The task is to find the volume per atom at which B (fcc) has a pressure of −7.3 GPa, to within 2.0 GPa, using calculations with BLYP in the unnamed plane-wave code. You are limited to the settings 5.828, 6.071, 6.314 and 6.799 Å³, and no runs can be made at values in between.

A first run at 5.828 Å³ gives a value of 10.5 GPa. Our current result is too high, and we know that a smaller volume means a higher pressure. This tells us which side of the range to search, and the next run, with 6.314 Å³, gives −8.7 GPa. This meets the target of −7.3 GPa within the tolerance, and the search is complete. An interpolation between the runs places the exact value of −7.3 GPa at about 6.279 Å³.